At which thickness of a film with (11-20) faces does the surface energy of NiAg (WC type) come to 1.05 J/m², within 0.01 J/m²? We settle this by calculations with PET-OMat-S in UPET 0.3.1. Calculations are available only at the following settings: 4, 5.4, 6.7 and 8.1 Å.

Starting at 6.7 Å, the result is 1.11 J/m². Since the result is too high and one point says nothing about the trend, we add a run at 8.1 Å. It gives 1.05 J/m². This is within the tolerance, so the search ends here after two runs.